# The maximum zone-centre phonon frequency without LO shift of crystals of space group P-6m2 and the choice of a crystal

Calculations with PET-OMat-S in UPET 0.3.1 are used to find which of 11 crystals of space group P-6m2 has a maximum zone-centre phonon frequency without LO shift of 545.4 cm⁻¹, within 20.0 cm⁻¹. They are made for one candidate at a time. We begin from the mean nearest-neighbour distance of the candidates, available from earlier calculations and listed below.

| candidate | mean nearest-neighbour distance (Å) |
|---|---|
| HfSiN2 | 2.1327 |
| Mn6PtIr | 2.4631 |
| RbAl6Au4 | 2.7407 |
| DyFePt4 | 2.7217 |
| NbCo6Si2Ge4 | 2.4115 |
| Ga3InC3 | 2.0454 |
| NiCu11 | 2.5347 |
| YGaIn2O6 | 2.1048 |
| AgSn2Bi2Sb | 3.1189 |
| CsLaTi2Se6 | 2.7524 |
| AgAu4Pd | 2.7300 |

Within crystals of space group P-6m2, earlier results show a larger mean nearest-neighbour distance mostly paired with a lower maximum zone-centre phonon frequency without LO shift, and this is what guides the choice here.

1. The search starts with NbCo6Si2Ge4. Its maximum zone-centre phonon frequency without LO shift is 425.1 cm⁻¹.
2. Since the value is too low, the next candidate is YGaIn2O6, with a smaller mean nearest-neighbour distance of 2.1048 Å. Its result is 652.9 cm⁻¹.
3. A straight line through the last two results puts the target at a mean nearest-neighbour distance of about 2.2495 Å. Of the remaining candidates, HfSiN2 comes nearest, at 2.1327 Å, and it gives 538.9 cm⁻¹.

Its result lies within the tolerance of the target, so this is the crystal sought, found after three runs.